Finding the right estimated Vickers hardness among crystals that contain gallium

Which of 12 crystals that contain gallium has an estimated Vickers hardness of 4.26 GPa, within 0.50 GPa? We calculate the estimated Vickers hardness with SevenNet-l3i5+D3(BJ) in SevenNet, one candidate at a time. We already know the mean nearest-neighbour distance of each candidate from earlier calculations:

```
candidate,structure,mean nearest-neighbour distance (Å)
GaInSb2,P3m1,2.7027
GaIn5Sb3As3,Cm,2.6414
GaInN2,P3m1,2.0047
GaAlN2,P3m1,1.9091
GaIn3N4,P-43m,2.0527
AlGa2InSbAs3,Cm,2.5128
GaInP2,P3m1,2.4119
GaInAs2,P3m1,2.5228
Al5GaN6,R3,1.8923
Al4GaAs4P,I-4,2.4073
GaAlAs2,P3m1,2.4531
GaIn5Sb6,Cm,2.7734
```

Among crystals that contain gallium, a larger mean nearest-neighbour distance mostly goes with a lower estimated Vickers hardness, according to earlier results. That helps us pick the next candidate.

The first candidate is AlGa2InSbAs3. Its estimated Vickers hardness comes out as 3.61 GPa.

The result is too low. We move to a smaller mean nearest-neighbour distance and take GaAlAs2 (2.4531 Å). It gives 4.18 GPa.

The calculation for GaAlAs2 gives 4.18 GPa, which meets the target. The search took two runs.